At which thickness of a film with (110) faces does the mean nearest-neighbour distance of SiO2 (rutile) attain 1.719 Å, within a tolerance of 0.001 Å? This question is addressed by non-SCC DFTB calculations in DFTB+ 25.1. Calculations could be carried out only at 5.9, 8.9, 11.9 and 14.8 Å.

An initial calculation at 8.9 Å yields 1.728 Å.

The result exceeds the target. As the direction of the dependence is not yet known, a further run at 5.9 Å is performed, yielding 1.719 Å.

The value thus meets the target of 1.719 Å within the stated tolerance, and the search ends here after two runs.